Determination of the isotropic strain at which ZnSe (zinc blende) attains a target energy above the undeformed crystal

The aim was to find the isotropic strain at which the energy above the undeformed crystal of ZnSe (zinc blende) reached 5 meV/atom within 1 meV/atom. This was determined from r2SCAN calculations in the unnamed plane-wave code. The grid of settings comprised +0.5, +1, +1.5, +2, +2.5 and +3 % only.

The first run, at +2.5 %, gave 24 meV/atom. The result was too high. It is known that the energy rises as the crystal is deformed further. The search therefore moved to +2 %, and this run gave 16 meV/atom. The change was in the right direction but insufficient. Continuing to +1.5 % gave 9 meV/atom. The last step had moved in the right direction but not far enough, so the next run was made further on, at +0.5 %. It gave 1 meV/atom. Since the results at +0.5 % and +1.5 % bracketed the target, +1 % was chosen next and gave 4 meV/atom. With this result inside the tolerance, the search ended.